In this protocol the biaxial strain in the (10-10) plane is varied until the maximum zone-centre phonon frequency without LO shift of GaCuO2 (R-3m), calculated with PBEsol in VASP 6.6.1, matches 684 cm⁻¹ within 2 cm⁻¹. Within the present set of calculations, the setting can take only the values -0.5, 0, +0.5 and +1 %, and values in between are not accessible.

A first calculation at 0 % gives a value of 705 cm⁻¹. The result lies above the target. One run alone does not reveal the direction in which to move, so we try −0.5 % next and obtain 715 cm⁻¹. A straight line through the last two runs reaches the target at about +1.05 %. The nearest available setting is +1 %, and there the calculation gives 684 cm⁻¹. With this value inside the tolerance, the search is complete after three runs.